Matching a wanted Debye temperature within crystals of space group C2/m

Among 16 crystals of space group C2/m, one with a Debye temperature of 385.53 K, within 10.00 K, is sought. Candidates are calculated one at a time with MACE-MPA-0 in MACE. Values of mean nearest-neighbour distance for the candidates, taken from earlier calculations:

```json
[
  {"candidate": "LaLuTl2S4", "mean nearest-neighbour distance (Å)": 2.8391},
  {"candidate": "Hf5Ti3N8", "mean nearest-neighbour distance (Å)": 2.2083},
  {"candidate": "Mg2Ag5", "mean nearest-neighbour distance (Å)": 2.9023},
  {"candidate": "YAl2Cu3O6", "mean nearest-neighbour distance (Å)": 1.9064},
  {"candidate": "Co4NiPt2", "mean nearest-neighbour distance (Å)": 2.5027},
  {"candidate": "Ta3AlC4", "mean nearest-neighbour distance (Å)": 2.1923},
  {"candidate": "Hf2Ta3O10", "mean nearest-neighbour distance (Å)": 2.1685},
  {"candidate": "ThHf2O6", "mean nearest-neighbour distance (Å)": 2.0690},
  {"candidate": "Li3GaIn2O6", "mean nearest-neighbour distance (Å)": 2.0937},
  {"candidate": "CuAu3Sn4", "mean nearest-neighbour distance (Å)": 2.7600},
  {"candidate": "Ta4Ru2N3", "mean nearest-neighbour distance (Å)": 2.1029},
  {"candidate": "ZrW5N6", "mean nearest-neighbour distance (Å)": 2.0991},
  {"candidate": "ScHf3Al2Ga2", "mean nearest-neighbour distance (Å)": 2.9513},
  {"candidate": "Hf2CrN3", "mean nearest-neighbour distance (Å)": 2.1637},
  {"candidate": "HfSiSn2O8", "mean nearest-neighbour distance (Å)": 1.9189},
  {"candidate": "Si5Ge", "mean nearest-neighbour distance (Å)": 2.3755}
]
```

Earlier results for crystals of space group C2/m show that a larger mean nearest-neighbour distance mostly goes with a lower Debye temperature. This guides the choice among the candidates.

Starting with YAl2Cu3O6 gives 505.54 K. Since the value is too high, the search moves to a larger mean nearest-neighbour distance: Hf5Ti3N8 (2.2083 Å), giving 526.18 K. The result for Hf5Ti3N8 goes the wrong way, showing that mean nearest-neighbour distance is not all that counts. The search continues. To bring the value down, Co4NiPt2 with a larger mean nearest-neighbour distance (2.5027 Å) is calculated next: 386.48 K. With 386.48 K, Co4NiPt2 meets the target. The search took three runs.